The aim is to find the biaxial strain in the (001) plane that brings the volume per atom of Ti2TaNbSi8 (Pm) to 14.579 Å³ within 0.020 Å³, using r2SCAN calculations performed in VASP 6.6.1. The available runs are restricted to the settings 0, +0.5, +1 and +1.5 %.

Starting at 0 %, the calculation returns 14.534 Å³.

The last value was too low. Because stretching a crystal usually gives it more volume, the search continued at +1 %, where the value is 14.734 Å³.

With the target between the values obtained at 0 % and +1 %, the next run is placed at +0.5 %. The result is 14.635 Å³.

The results for 0 % and +0.5 % enclose the target of 14.579 Å³, but both miss it by more than the tolerance, and no other setting lies between them. The best available result is 14.534 Å³, for 0 %. A linear estimate puts the target at about +0.22 %.